Which of these 10 crystals that contain indium comes to a density of 8.54 g/cm³, within 0.10 g/cm³? Each is calculated in turn with HISS using the unnamed code.

For every candidate, the mean atomic mass is known in advance:

| candidate | structure | mean atomic mass (u) |
|---|---|---|
| InCuTe2 | I-42d | 108.4 |
| In2Au2SnSb | P-4m2 | 144.0 |
| In2Co | Fddd | 96.2 |
| GaInAg2TeSe3 | P1 | 95.6 |
| Sc2Al2InN5 | C2/m | 32.9 |
| In2Pd | antifluorite | 112.0 |
| Al2GaInB2Sb6 | C2 | 82.6 |
| GaIn3N4 | P-43m | 58.8 |
| InNi4Sn2Sb | I4/mmm | 88.6 |
| InBi | zinc blende | 161.9 |

The choice of candidate follows a pattern seen earlier for crystals that contain indium. Where the mean atomic mass is higher, the density is mostly higher as well. We begin with In2Au2SnSb. Its density comes out as 9.76 g/cm³. This is too high, so a crystal with a lower mean atomic mass is next: In2Pd, with 112.0 u. It gives 8.60 g/cm³. With a value this close to the target of 8.54 g/cm³, this crystal is the answer, found after two runs.